### Search among crystals of space group P-6m2 for a specified density

Which of 11 crystals of space group P-6m2 has a density of 3.9 g/cm³, within 0.3 g/cm³? The density is calculated with PET-OMat-S in UPET, one candidate at a time.

For each candidate, the mean atomic mass is available in advance, as shown below.

| candidate | mean atomic mass (u) |
|---|---|
| Al7Ag | 37 |
| Al6CuRh | 41 |
| TaNbCo4 | 85 |
| TaCu6W | 93 |
| ScVInC | 56 |
| Ti2SeS | 52 |
| Ti4AlSiC2 | 34 |
| Zr2Hf2CN3 | 74 |
| Na6GeS | 30 |
| ScZrInC | 66 |
| HfPd6Si3Ge3 | 86 |

The choice is guided by earlier results for crystals of space group P-6m2, in which the density is mostly higher where the mean atomic mass is higher.

1. Starting with Zr2Hf2CN3, the result is 9.7 g/cm³.
2. The value exceeds the target. Next, Ti4AlSiC2 is chosen for its lower mean atomic mass (34 u), and 4.2 g/cm³ is obtained.

The crystal looked for is thus identified, its result matching the target of 3.9 g/cm³.